The volume per atom of Al2NiCu (P4/mmm) should come to 12.297 Å³, within 0.004 Å³. The question is which strain along [001] under uniaxial stress achieves this, and PBEsol calculations in the unnamed plane-wave code settle it. The calculations could be run only at 0, +1, +2 and +3 %.

The first run, at 0 %, gives 12.247 Å³. The value stands too low at this point. Because stretching a crystal usually gives it more volume, the right move is clear. The search goes to +1 %. There it finds 12.269 Å³. By a linear estimate, the target lies near +2.3 %. The next run uses the closest setting, +2 %. It returns 12.296 Å³. The value falls within the tolerance. With three runs, the search is complete.